Search over biaxial strain in the (0001) plane for a target mean nearest-neighbour distance in Al2SbAs (P3m1)

The question addressed here is what biaxial strain in the (0001) plane gives Al2SbAs (P3m1) a mean nearest-neighbour distance of 2.502 Å, within 0.001 Å. It is answered by a sequence of r2SCAN calculations in the unnamed plane-wave code. Calculations are available only at the following settings: -3, -2, -1 and 0 %.

A first calculation at 0 % returns 2.529 Å. So far the result is too high. It is known that stretching a crystal usually moves its atoms apart. The search therefore moves to −2 %, which yields 2.511 Å.

The straight line defined by the last two runs meets the target at approximately −3.0 %. The next run is therefore made at −3 %, the nearest available setting, giving 2.502 Å. This value meets the target of 2.502 Å within the tolerance, which concludes the search.

The table that follows gathers all of the runs described above, in their original order.

| strain (%) | mean nearest-neighbour distance (Å) |
|---|---|
| 0 | 2.529 |
| −2 | 2.511 |
| −3 | 2.502 |